For Rb2PdCl6 (Fm-3m), the aim is a minimum direct gap of 2.42 eV within 0.02 eV, reached by varying the thickness of a film with (111) faces. The runs use HSEsol in VASP. All structures had been relaxed with r2SCAN prior to the calculations reported here. Runs can be carried out at 5.7, 11.4, 17.1 and 22.8 Å, and at no other setting.

The opening run is made at 17.1 Å and gives 2.46 eV. To learn which way to move from a value above the target, a second calculation is carried out at 11.4 Å. It gives 2.53 eV. Reversing the direction of the last step, the next run at 22.8 Å gives 2.41 eV. The result therefore matches the target of 2.42 eV within the tolerance, and no further runs are needed.

The table below collects the runs described above in chronological order.

<table>
<tr><th>thickness (Å)</th><th>minimum direct gap (eV)</th></tr>
<tr><td>17.1</td><td>2.46</td></tr>
<tr><td>11.4</td><td>2.53</td></tr>
<tr><td>22.8</td><td>2.41</td></tr>
</table>